# Screening crystals of space group R3m by density

One at a time, 13 crystals of space group R3m are calculated with PET-OMat-S in UPET 0.3.1 until one reaches a density of 3.00 g/cm³, within 0.30 g/cm³. Known mean atomic masses of the candidates:

```
candidate    mean atomic mass (u)
CsGeCl3                     62.38
Mg2SeS                      39.91
CuHgTeS                    105.95
LiCrSeS                     42.49
CdHgSeS                    106.01
Hg2Pb3Se2S3                127.69
SrSbH                       70.13
Ni3IrSn4                   105.39
Si5Ge2                      40.81
B2SbAs                      54.58
HfPbO3                      86.74
Ge7Sn3                      86.45
Na3SbSe3S                   57.46
```

Earlier results for crystals of space group R3m show that a higher mean atomic mass mostly goes with a higher density. This guides the choice.

The first candidate is SrSbH, with a density of 4.35 g/cm³.

Too high, so the search moves to a lower mean atomic mass and takes B2SbAs (54.58 u), which yields 5.59 g/cm³.

The result for B2SbAs moved away from the target, against the rule of thumb, so the mean atomic mass is not all that counts. The search goes on. Since the result lies above the target, Mg2SeS comes next, with a lower mean atomic mass of 39.91 u. Its value is 2.65 g/cm³.

A straight line through the last two results puts the target at a mean atomic mass of about 41.66 u. Of the remaining candidates, LiCrSeS comes nearest, at 42.49 u, and gives 4.09 g/cm³.

Since the result lies above the target, Si5Ge2 comes next, with a lower mean atomic mass of 40.81 u. Its value is 3.19 g/cm³.

This is the crystal the search was looking for.